At which biaxial strain in the (0001) plane does the volume per atom of LaCrGe3 (P6_3/mmc) reach 17.624 Å³, within 0.040 Å³? To answer this, we ran PBEsol calculations in GPAW 26.7.0. We only have calculations at -3, -2, -1 and 0 %, so those are the settings to choose from.

Starting at 0 %, we get 18.408 Å³. So far the result is too high. We know that stretching a crystal usually gives it more volume, so the search moves to −1 %. That run gives 18.140 Å³.

The last two points, joined by a straight line, hit the target at about −2.9 %. At −3 %, the nearest setting on offer, the result is 17.616 Å³. This lands within the tolerance around the target of 17.624 Å³, so no further runs are needed.